Among 11 crystals that contain selenium, we look for one with a band gap of 3.358 eV within 0.090 eV. HSE06@PBE calculations in GPAW handle one candidate after the other. The calculations start from structures already relaxed with PBEsol.

The mean atomic mass is available in advance for every candidate and appears in the table below.

```
candidate,structure,mean atomic mass (u)
Hg3AsSe4I,P6_3mc,124.39
NaLiSe,P4/nmm,36.30
BaPb3Se4,Pm-3m,134.35
LiInSe2,Pna2_1,69.93
SrZnTeSe,R3m,89.89
YInPb2Se5,Cmc2_1,112.55
ZnCdSe2,Cm,83.93
Cd4Te2SeS,Amm2,101.98
ZnCd3Te2Se2,Cmm2,101.97
LiLu4AlSe8,F-43m,97.54
CsLiSe,P4/nmm,72.94
```

Earlier results for crystals that contain selenium show that those with a higher mean atomic mass mostly have a smaller band gap. This guides the choice among the candidates.

The search begins with YInPb2Se5, which gives 1.904 eV. Too low, so we choose LiInSe2, whose mean atomic mass is lower at 69.93 u. Its result is 2.549 eV. That is too low, so the next candidate has a lower mean atomic mass: NaLiSe, at 36.30 u. It gives 3.429 eV. This crystal meets the target, and the search ends.